### Adjustment of biaxial strain in the (010) plane for a prescribed volume per atom of Co2Sb2SO (Pm)

Sought: the biaxial strain in the (010) plane that gives Co2Sb2SO (Pm) a volume per atom of 15.05 Å³, within 0.02 Å³. All runs were made with PET-OMAD-S in UPET. No settings other than -1.5, -0.75, 0, +0.75 and +1.5 % were considered in the calculations.

First, a run at 0 % is performed, giving 15.15 Å³. The next run used -0.75 %, which gave 15.04 Å³. This setting was chosen on the side indicated by physics, since stretching a crystal usually gives it more volume and the preceding value was too high. The deviation from the target is within the tolerance. The search was therefore closed. From an interpolation between the runs, exactly 15.05 Å³ is expected at about -0.682 %.